Worked example: which of the crystals that contain iron has the wanted volume per atom

There are 12 candidates, all of them crystals that contain iron. We want one with a volume per atom of 13.54 Å³, accurate to 0.50 Å³. The calculations use PBE, run in VASP. For all candidates, the mean atomic mass is known in advance. The values are as follows.

\begin{tabular}{lr}
\hline
candidate & mean atomic mass (u) \\
\hline
Fe5SiC (Cmcm) & 46 \\
LiFeAs (P4/nmm) & 46 \\
FeCoSiGe (P2\_1) & 54 \\
LaSmFe2Sn4 (Cmcm) & 109 \\
DyFe3BC2 (P6\_3mc) & 52 \\
LaFe4Sn2 (P4\_2/mnm) & 86 \\
Tm12Fe2Pb3 (I4/mmm) & 162 \\
ScNbFe4 (P-6m2) & 60 \\
MnGa6Fe6 (Immm) & 62 \\
TbFeB4 (Pbam) & 43 \\
MnFe2Co (P4/mmm) & 56 \\
Y3Al2Fe6 (Im-3m) & 60 \\
\hline
\end{tabular}

Earlier results give us a guide for crystals that contain iron. The mean atomic mass and the volume per atom mostly rise together in them. So a higher mean atomic mass points to a larger volume per atom. We start with LaFe4Sn2. The calculation gives 18.66 Å³. The last result lies above the target. We pick FeCoSiGe, since its mean atomic mass of 54 u is lower. Its result is 11.80 Å³. We draw a straight line through the last two results. It reaches the target near a mean atomic mass of 62 u. The closest candidate left is MnGa6Fe6 (62 u), which gives 13.79 Å³. The tolerance is met. We have found the crystal after three runs.